# Searching among crystals of space group P6_3mc for a crystal with a chosen maximum zone-centre phonon frequency without LO shift

The question here is which of 11 crystals of space group P6_3mc has a maximum zone-centre phonon frequency without LO shift of 448.32 cm⁻¹, within 20.00 cm⁻¹. The maximum zone-centre phonon frequency without LO shift is calculated for one candidate at a time with PET-OMat-S in UPET.

The table below lists the mean nearest-neighbour distance of each candidate, as known from earlier calculations.

| candidate | mean nearest-neighbour distance (Å) |
|---|---|
| SiPb3 | 2.7971 |
| Hf2MoC3 | 2.0725 |
| LiMgSb | 2.8560 |
| NbSiC2 | 1.9695 |
| ScAuC | 2.3098 |
| VSiC2 | 1.9147 |
| HfTaFe4 | 2.5485 |
| SiGe3 | 2.4389 |
| SiSn | 2.6274 |
| TaSiC2 | 1.9677 |
| In2BN3 | 1.8697 |

For crystals of space group P6_3mc, a larger mean nearest-neighbour distance has mostly been found together with a lower maximum zone-centre phonon frequency without LO shift in earlier results. The search uses this to decide which candidate to calculate next.

For Hf2MoC3, the first crystal calculated, the maximum zone-centre phonon frequency without LO shift is 677.79 cm⁻¹.

Since the result lies above the target, a crystal with a larger mean nearest-neighbour distance is taken next: SiGe3, at 2.4389 Å, which gives 381.15 cm⁻¹.

The linear estimate from the last two results is a mean nearest-neighbour distance of about 2.3559 Å. Among those left, ScAuC lies closest (2.3098 Å) and gives 453.79 cm⁻¹.

This crystal is therefore the one the search was looking for, and the search ends after three runs.